Finding the pressure that gives HgI (I4/mmm) the wanted lattice parameter a

The question for HgI (I4/mmm) is which pressure puts its lattice parameter a at 4.70 Å, allowing 0.02 Å either way. We find out with rev-vdW-DF2 calculations in Quantum ESPRESSO. The settings available for the runs were 0, 1, 2 and 3 GPa, and no others.

The search begins at 0 GPa, with a result of 4.94 Å.

The value so far is too high. Since pressure usually shortens the lattice parameters, the next setting should lie on the side that corrects this, so we try 1 GPa, which gives 4.80 Å.

From the last two runs, a linear estimate gives about 1.7 GPa. We take the nearest available setting, 2 GPa, and obtain 4.71 Å.

With this result inside the tolerance, we can stop the search.